The electron affinity is to be calculated, candidate by candidate, for 10 sheets that contain sulfur until one matches 5.5 eV within 0.1 eV. All runs use r2SCAN in the unnamed plane-wave code. Before the calculations, each crystal structure was relaxed with PBE+D3(BJ). Previous calculations provide the following values of band gap for the candidates:

```
candidate	form	band gap (eV)
GeSeS	single layer	0.19
TiSnS4	single layer	0.29
Hf2Se3S	single layer	0.88
MnS2	single layer	0.27
Sb2TeSeS	3 layers	0.68
WMoS4	3 layers	1.12
MgTiP2S6	2 layers	0.31
SnS2	3 layers	1.64
In2SeS	2 layers	1.61
NiPS3	single layer	0.81
```

Guided by earlier results for sheets that contain sulfur, in which the electron affinity is mostly smaller where the band gap is larger, the search proceeds accordingly.

The first candidate is Hf2Se3S, with an electron affinity of 5.1 eV. Too low: the next candidate needs a smaller band gap. Sb2TeSeS, at 0.68 eV, yields 4.7 eV. Contrary to the expected trend, Sb2TeSeS moves the result away from the target. The band gap is clearly not the whole story. Since the value lies below the target, we choose GeSeS, a crystal with a smaller band gap (0.19 eV). It returns 5.8 eV. A straight line through the last two results puts the target at a band gap of about 0.32 eV. Of the remaining candidates, MgTiP2S6 comes nearest (0.31 eV) and gives 4.4 eV. Linear estimation gives a band gap of about 0.22 eV for the target. Among the candidates left, MnS2 lies nearest at 0.27 eV, and its result is 5.5 eV. This crystal meets the target of 5.5 eV within the tolerance, so the search stops here.